### Finding the pressure that gives BAs (zinc blende) a chosen density

Using PBEsol in GPAW, I searched for the pressure at which BAs (zinc blende) has a density of 5.40 g/cm³, within 0.02 g/cm³. Only the settings 0, 2.5, 5 and 10 GPa are open to calculation here.

A first calculation at 0 GPa gives 5.23 g/cm³. The current value is too low. From physics, pressure raises the density. The next setting is therefore 2.5 GPa, and there the value is 5.32 g/cm³.

Taking the last two runs and joining them by a straight line gives about 4.7 GPa for the target. Running 5 GPa, the closest available, gives 5.41 g/cm³. That result lies close enough to the target of 5.40 g/cm³, and the search stops after three runs.

The table below records every run, in the order in which I performed them.

```
pressure (GPa)  density (g/cm³)
0                          5.23
2.5                        5.32
5                          5.41
```